### Matching a wanted minimum direct gap within crystals that contain scandium

The task is to find, among 11 crystals that contain scandium, a crystal whose minimum direct gap is 0.84 eV within 0.08 eV. Calculations with LDA in SIESTA 5.4.2 treat one candidate after another. Each crystal structure had been relaxed with PBE+D3(BJ) beforehand.

Below, the mean atomic mass is listed for each candidate. These values are already known.

```
candidate      structure  mean atomic mass (u)
ScB5N6             P-62m                 15.25
ScAlTeSe2            R3m                 71.50
ScAgBr4             P2/m                 78.74
ScSb3Te3Se3           Cm                102.99
Sc2BiSbTe2Se4         Cm                 99.17
ScInTeSe2            R3m                 89.06
ScPTe2S2              C2                 65.88
ScSbTeSe2            R3m                 90.45
Sc2O3               Fdd2                 27.58
ScAuSeS             Pmm2                 88.24
ScAuCl4             C2/m                 63.95
```

Among crystals that contain scandium, a higher mean atomic mass has mostly gone with a smaller minimum direct gap in earlier results, and the search uses this.

First comes ScAgBr4, whose minimum direct gap is 1.23 eV. Too high. The next candidate should have a higher mean atomic mass, so we take ScSbTeSe2 (90.45 u). Its result is 0.68 eV. The last two results, joined by a straight line, reach the target at a mean atomic mass of about 87.04 u. Next comes ScAuSeS, the closest left at 88.24 u, which gives 0.79 eV. This result lies within the tolerance, which identifies the crystal being searched for.